# A wanted band gap among crystals of space group I-42m

Among 15 crystals of space group I-42m, which one comes to a band gap of 1.973 eV, within 0.100 eV? To find out, SCAN calculations are run in GPAW, one crystal at a time. All structures used here come from an earlier relaxation with r2SCAN.

Each candidate's mean atomic mass is known beforehand:

<table>
<tr><th>candidate</th><th>mean atomic mass (u)</th></tr>
<tr><td>Li2HgSiSe4</td><td>70</td></tr>
<tr><td>ZnCu2GeSe4</td><td>73</td></tr>
<tr><td>HfZnCu2Se4</td><td>86</td></tr>
<tr><td>TiZnCu2Se4</td><td>70</td></tr>
<tr><td>NbCu3Te4</td><td>99</td></tr>
<tr><td>GaInCu2S4</td><td>55</td></tr>
<tr><td>BaCaZr2O6</td><td>46</td></tr>
<tr><td>ZnIn2SnSb4</td><td>113</td></tr>
<tr><td>Cu2HgSiSe4</td><td>84</td></tr>
<tr><td>Mg2AlCuSe4</td><td>57</td></tr>
<tr><td>NbCu3Se4</td><td>75</td></tr>
<tr><td>Mg2AlCuTe4</td><td>81</td></tr>
<tr><td>Na2SrSiS4</td><td>36</td></tr>
<tr><td>NbCu3S4</td><td>51</td></tr>
<tr><td>Si7Ge</td><td>34</td></tr>
</table>

To choose among the candidates, we use what earlier results show for crystals of space group I-42m: a higher mean atomic mass mostly comes with a smaller band gap.

The search begins with ZnIn2SnSb4, whose band gap is 0.000 eV. Too low, so a lower mean atomic mass is wanted next. NbCu3Se4, with 75 u, gives 0.333 eV. Since the value lies below the target, we take BaCaZr2O6, whose mean atomic mass is lower at 46 u. Its result is 4.268 eV. From the last two results, a straight line meets the target at a mean atomic mass of roughly 63 u. Among those left, Mg2AlCuSe4 is nearest with 57 u, and its result is 1.911 eV. So this crystal meets the target 1.973 eV, and no further candidates need to be checked.